The search covers 11 crystals that contain gallium, with a target band gap of 2.5 eV and a tolerance of 0.1 eV. Calculations are made with LDA in GPAW, one candidate at a time. Structures relaxed beforehand with PBE were used. Known values of the mean atomic mass for all candidates are as follows.

| candidate | structure | mean atomic mass (u) |
|---|---|---|
| GaAlP2 | P-4m2 | 39.66 |
| GaInO3 | R32 | 46.51 |
| Ga2InN3 | Immm | 49.38 |
| Al2Ga2Sb2AsP | Pm | 67.85 |
| Ga2In4Sb3As3 | P-4m2 | 99.06 |
| Al3Ga5N8 | P3m1 | 33.85 |
| Ga8P3N5 | P3m1 | 45.05 |
| Al3Ga2InN6 | Pm | 34.94 |
| AlGaCo2 | P4/mmm | 53.64 |
| AlGaIn2AsP3 | Pm | 61.77 |
| BaAlGaTe4 | I222 | 106.35 |

In choosing among the candidates, use is made of the observation that, for crystals that contain gallium, a higher mean atomic mass mostly goes with a smaller band gap.

1. For GaInO3, the first candidate, the band gap comes out as 1.3 eV.
2. Since the value is too low, Al3Ga5N8 is calculated next for its lower mean atomic mass of 33.85 u. The result is 2.6 eV.

With two runs made in total, this crystal is identified as the one sought.